### Screening crystals with the rock-salt structure for a target density of states near the Fermi level

This entry follows a search through 10 crystals with the rock-salt structure for a density of states near the Fermi level of 0.461 states/eV per atom, within 0.030 states/eV per atom. Each candidate is calculated in turn with PBE+D3(BJ), using CP2K 2026.2. From earlier calculations, the candidates have the following values of mean nearest-neighbour distance:

| candidate | mean nearest-neighbour distance (Å) |
|---|---|
| LaTe | 3.21 |
| AlAs | 2.62 |
| CaSi | 2.99 |
| GaTe | 2.92 |
| InAs | 2.84 |
| SnP | 2.78 |
| GaAs | 2.66 |
| SnC | 2.41 |
| NaSb | 3.07 |
| LuSe | 2.79 |

For crystals with the rock-salt structure, earlier results point to a rule: a larger mean nearest-neighbour distance usually means a higher density of states near the Fermi level. That guides the choice of candidates. We start with SnP, which gives 0.313 states/eV per atom. The result is below the target, so the next candidate should have a larger mean nearest-neighbour distance. LuSe, with 2.79 Å, comes out at 0.459 states/eV per atom. That matches the target of 0.461 states/eV per atom, so the search ends here.